Calculations with GFN1-xTB in tblite 0.8.0 are used to find the strain along [1-100] under uniaxial stress at which GaInP2 (P3m1) has a volume per atom of 23.961 Å³, to within 0.020 Å³. No settings other than -3, -2, -1 and 0 % were considered in the runs.

Starting at 0 %, a value of 24.169 Å³ is obtained. It is known that stretching a crystal usually gives it more volume. As the current value is too high, -1 % is run next and gives 24.068 Å³. The target is estimated at about -2.1 % by a straight line through the last two points. A run at -2 %, the nearest available setting, gives 23.963 Å³. The target is thus met within the tolerance after three runs.